Calculations with PET-OMat-S in UPET were used to locate the share of Ni replaced by Pt at which the density of Ni4Si3Ge (Pm) came to 9.806 g/cm³, within 0.300 g/cm³. Only the settings 0, 25, 50, 75 and 100 % were available for the calculations.

The search began at 0 %, which gave 6.506 g/cm³. An extreme setting was used first, and its result was too low. This left settings on one side only. Of these, 50 % was calculated next, with a result of 9.696 g/cm³. The result was accordingly accepted as matching the target of 9.806 g/cm³, and the search was stopped.